The task: among 9 crystals of space group P-3m1, find one with a density of 9.456 g/cm³, give or take 0.200 g/cm³. Each candidate is calculated separately with PET-OMAD-S, using UPET 0.3.1. The candidates and their known mean atomic mass are as follows.

| candidate | mean atomic mass (u) |
|---|---|
| ScAlN2 | 25 |
| In2PdSi2 | 78 |
| Cs3Sr2PbCl9 | 73 |
| Al2Cu | 39 |
| AlIn2N3 | 50 |
| Bi2SO2 | 96 |
| CaMg2As2 | 48 |
| Na3I2Br | 67 |
| ZnPtSn2 | 124 |

To choose the next candidate, we use a trend from earlier results for crystals of space group P-3m1: where the mean atomic mass is higher, the density is mostly higher too.

First up is In2PdSi2, with a result of 6.485 g/cm³.

Since the result is too low, ZnPtSn2 comes next. Its mean atomic mass of 124 u is higher. The calculation gives 9.958 g/cm³.

Since the result exceeds the target, the next candidate has a lower mean atomic mass. This is Bi2SO2 (96 u), which gives 8.825 g/cm³.

At this point the exercise has a clear outcome. Following the rule, the wanted crystal should have a mean atomic mass from 96 u to 124 u, but no untried candidate lies in that interval. Of the crystals we did compute, ZnPtSn2 came nearest, with 9.958 g/cm³. In all, the search took three runs.